This record asks which of 11 crystals of space group P2_1/m that contain silicon has a mean nearest-neighbour distance of 2.552 Å, to within 0.030 Å. The mean nearest-neighbour distance is calculated for one candidate at a time with r2SCAN in the unnamed code. For reference, the mean atomic mass of every candidate is given below.

\begin{tabular}{lr}
\hline
candidate & mean atomic mass (u) \\
\hline
Sc2Si2O7 & 23.5 \\
SiGeSnN4 & 39.4 \\
HfTaSi2 & 103.9 \\
Ni4SiGe3 & 60.1 \\
Y2Si2O7 & 31.5 \\
Ti2CoNiSi2 & 44.9 \\
NiPdSi2 & 55.3 \\
Ti2NiPdSi2 & 52.8 \\
Pt2SiGe & 122.7 \\
La2Si2O7 & 40.5 \\
PdPtSiGe & 100.6 \\
\hline
\end{tabular}

Earlier results for crystals of space group P2_1/m that contain silicon show that those with a higher mean atomic mass mostly have a larger mean nearest-neighbour distance, and this guided the choice of candidates.

A first calculation for SiGeSnN4 returns 1.801 Å. To bring the value up, a candidate with a higher mean atomic mass is needed. HfTaSi2, whose mean atomic mass is 103.9 u, gives 2.532 Å. This crystal is therefore the one sought, and the search ends here.